Using VASP 6.6.1 with PBEsol, we determined which share of Ti replaced by Zr brings the volume per atom of TiOs (CsCl type) to 14.4 Å³, allowing a deviation of 0.1 Å³. Runs are available at 0, 33.3, 66.7 and 100 % and at no other settings.

Starting at 33.3 %, we obtain 15.3 Å³. The value exceeds the target. To establish the direction of change, we ran a second calculation at 66.7 %, which yields 16.2 Å³. The previous step increased the deviation from the target. The next setting, 0 %, lies on the opposite side and gives 14.3 Å³. This meets the target within the tolerance, and the search is therefore complete.

For completeness, the calculations are collected in the following table in chronological order.

\begin{tabular}{lr}
\hline
share replaced (\%) & volume per atom (Å³) \\
\hline
33.3 & 15.3 \\
66.7 & 16.2 \\
0 & 14.3 \\
\hline
\end{tabular}